## Mean nearest-neighbour distance of GeSb2Te4 (single layer) as a function of biaxial strain in its plane

The aim is to find the biaxial strain in its plane at which the mean nearest-neighbour distance of GeSb2Te4 (single layer) reaches 3.0166 Å, within 0.0020 Å. This is determined with PBE calculations in VASP. Runs are available at 0, +1, +2 and +3 % and at no intermediate or further settings.

A first run at 0 % results in 2.9891 Å.

It is known that stretching a crystal usually moves its atoms apart. With the current value too low, this points to +2 % as the next setting. The run gave 3.0102 Å.

From the last two runs, a linear estimate gives roughly +2.6 %. The next run is therefore at +3 %, the nearest possible setting, and gives 3.0209 Å.

Neither +2 % nor +3 % gives a result within the tolerance, although 3.0166 Å lies between the two, and no setting lies between them. Of the two, +3 % is closer, with 3.0209 Å. A linear estimate puts the target at about +2.6 %.